Search over biaxial strain in the (111) plane for a chosen band gap of CdF2 (fluorite)

The question is which biaxial strain in the (111) plane brings the band gap of CdF2 (fluorite) to 2.865 eV, within 0.004 eV. Each run uses AM05 in Elk. Structures were relaxed beforehand with PBE. Available settings for runs: -2, -1, 0, +1 and +2 %, and none in between.

Starting at 0 % gives 2.844 eV. Too low so far. With a single run the direction is unknown, so +2 % is tried next: 2.807 eV. The last two runs, joined by a straight line, point to about -1.1 %. -1 % is the closest available and gives 2.866 eV. The result lies within tolerance, and the search is complete after three runs.